**Finding the pressure that gives In7Au4Sb (Amm2) a chosen volume per atom**

The task is to find the pressure at which In7Au4Sb (Amm2) has a volume per atom of 22.67 Å³, to within 0.06 Å³. The calculations use PET-OMAD-S in UPET. Only the following settings are available for runs: 0, 1, 2, 3 and 4 GPa.

The run at 0 GPa comes first and gives 23.59 Å³. Our current result is too high. We know that pressure lowers the volume per atom, and this tells us to move to 2 GPa. There the value is 22.94 Å³.

If the value changes linearly, the target lies at about 2.8 GPa. So we take 3 GPa, the nearest setting, and find 22.65 Å³. Since this is within the tolerance, the search is finished after three runs.